Using UPET 0.3.1 with PET-OMat-S+D3(BJ), we calculate the elastic constant C11 of 10 crystals that contain yttrium one at a time, until one reaches 311 GPa within 8 GPa. From earlier calculations, the volume per atom of each candidate is already known. The values are listed below.

| candidate | structure | volume per atom (Å³) |
|---|---|---|
| Y2ScGaN4 | R3m | 12.347 |
| Y2GaN3 | R3 | 15.380 |
| YScN2 | R3m | 16.120 |
| YScIn2N4 | P4mm | 12.827 |
| YSc4Al2N7 | R3m | 10.797 |
| Y2ScInN4 | R3m | 13.144 |
| YSc2AlN4 | P4/mmm | 11.539 |
| YScN2 | P-4m2 | 16.068 |
| Y2Ni2SiTe | R3m | 19.304 |
| YAgTeSe | R3m | 25.512 |

Earlier results for crystals that contain yttrium show that those with a larger volume per atom mostly have a lower elastic constant C11. We use this to guide the choice of candidates.

Our starting candidate is YSc4Al2N7. Its elastic constant C11 turns out to be 391 GPa.

That lies above the target, so we look for a larger volume per atom. The choice is Y2GaN3, whose volume per atom is 15.380 Å³, and the result is 178 GPa.

From a linear estimate based on the last two runs, the target should lie at a volume per atom near 12.518 Å³. The closest candidate left is Y2ScGaN4, with 12.347 Å³. Its result is 312 GPa.

With this, the target of 311 GPa is met, and the search among the crystals ends.